The goal is a volume per atom of 31.2 Å³ for Rb2HfCl6 (Fm-3m), within 0.7 Å³. The setting varied is the share of Cl replaced by I. Calculations use PBE in the unnamed plane-wave code. Calculations are restricted to the settings 0, 33.3, 50, 83.3 and 100 %.

A first calculation is made at 50 %. It returns 40.0 Å³. The target is lower than this result. A second point is needed to find the direction. At 83.3 %, the value is 44.3 Å³. The change moved the value away from the target. The next run therefore goes the other way, to 33.3 %. It gives 37.3 Å³. The last step fell short. The search continues past it, at 0 %. The calculation gives 31.7 Å³. This meets the tolerance. The workflow ends the search.